The in-plane stress of Si3Sn7 (Imm2) as a function of biaxial strain in the (001) plane: locating a target value

At what biaxial strain in the (001) plane does the in-plane stress of Si3Sn7 (Imm2) reach 0.60 GPa, to within 0.10 GPa? We answer this with PBEsol calculations in VASP. Calculations are available only at -2, -1, +1 and +2 %, so the answer has to be one of these settings.

We begin at -2 % and obtain -1.31 GPa. With the value too low, the relevant fact is that more stretching needs more tensile stress. Accordingly the next run uses -1 %, giving -0.61 GPa. The linear estimate from the last two runs is about +0.7 %. The nearest setting we can use is +1 %, giving 0.54 GPa. That is close enough to 0.60 GPa, and the search stops after three runs.